Calculations with PBE+D3(BJ) in Quantum ESPRESSO are used to determine the pressure at which the band gap of Rb5PI2 (P4/mmm) equals 1.0 eV, within 0.1 eV. It is assumed that runs are possible at 0, 0.5, 1 and 2 GPa and at no other settings.

The first run, at 0 GPa, gives 0.5 eV. The value from the first run, made at a limiting setting, is too low. The search is thus confined to one side, and 0.5 GPa is tried next, giving 0.6 eV.

If the last two points are joined by a straight line, the target is met at roughly 2.50 GPa. At 2 GPa, the nearest setting that can be used, the result is 1.0 eV. This is within the tolerance, and the search is ended.